## A search among crystals of space group I-4m2 for a given lattice thermal conductivity at 300 K

The search covers 9 crystals of space group I-4m2, with a lattice thermal conductivity at 300 K of 44.22 W/(m K), within 3.00 W/(m K), as the aim. One candidate at a time is calculated with r2SCAN in the unnamed code. Each candidate's mean atomic mass, known beforehand, is given below.

<table>
<tr><th>candidate</th><th>mean atomic mass (u)</th></tr>
<tr><td>Ga3In2P5</td><td>59</td></tr>
<tr><td>Ga3In2N5</td><td>51</td></tr>
<tr><td>GaIn2As3</td><td>87</td></tr>
<tr><td>AlGa2In2As5</td><td>77</td></tr>
<tr><td>GaIn2Bi3</td><td>154</td></tr>
<tr><td>AlGa2In2N5</td><td>47</td></tr>
<tr><td>MgZn4Te5</td><td>92</td></tr>
<tr><td>Ga3In2As5</td><td>81</td></tr>
<tr><td>Ga3In2Sb5</td><td>105</td></tr>
</table>

Since earlier results for crystals of space group I-4m2 mostly pair a higher mean atomic mass with a lower lattice thermal conductivity at 300 K, the search is steered accordingly.

1. The calculation for GaIn2As3, taken first, yields 17.08 W/(m K).
2. The result is too low, which points to a lower mean atomic mass. The next candidate is therefore Ga3In2N5, with a mean atomic mass of 51 u, and it gives 76.79 W/(m K).
3. A linear estimate from the last two results places the target near a mean atomic mass of 71 u. The closest remaining candidate is AlGa2In2As5 (77 u), which gives 19.48 W/(m K).
4. A straight line through the two latest results suggests a mean atomic mass near 66 u. The remaining crystal closest to it is Ga3In2P5 (59 u), with a result of 46.28 W/(m K).

With this value inside the tolerance, the search is complete after four runs.